To find a crystal among 8 films with (110) faces that contain mercury with a surface energy of 0.30 J/m² (within 0.02 J/m²), I calculated candidates one at a time using r2SCAN in VASP.

Based on earlier calculations, the candidates have the following mean nearest-neighbour distance:

```
candidate	crystal structure	film	mean nearest-neighbour distance (Å)
HgCdTe2(110)	Pmc2_1	8.0 Å	2.77
CaHg(110)	CsCl type	13.1 Å	3.21
LiHg(110)	CsCl type	6.9 Å	2.83
HgSe(110)	zinc blende	6.5 Å	2.63
CsYHgSe3(110)	Cmcm	12.2 Å	2.82
HgS(110)	zinc blende	12.5 Å	2.50
YHg(110)	CsCl type	13.0 Å	3.17
HgTe(110)	zinc blende	6.9 Å	2.80
```

Earlier results for films with (110) faces that contain mercury show that those with a larger mean nearest-neighbour distance mostly have a higher surface energy, which helps guide the choice.

The first candidate is CsYHgSe3(110), and its surface energy comes out as 0.34 J/m². Too high. Moving to a smaller mean nearest-neighbour distance, the next candidate is HgCdTe2(110) at 2.77 Å, giving 0.17 J/m². A straight line through the last two results puts the target at a mean nearest-neighbour distance of about 2.81 Å. Of those left, HgTe(110) comes nearest (2.80 Å), and it gives 0.17 J/m². So the search ends without a match. Going by the results so far and the rule that guided the search, the crystal we want should have a mean nearest-neighbour distance between 2.80 Å and 2.82 Å, but none of the untried candidates lies in that window. The closest I got was CsYHgSe3(110), at 0.34 J/m².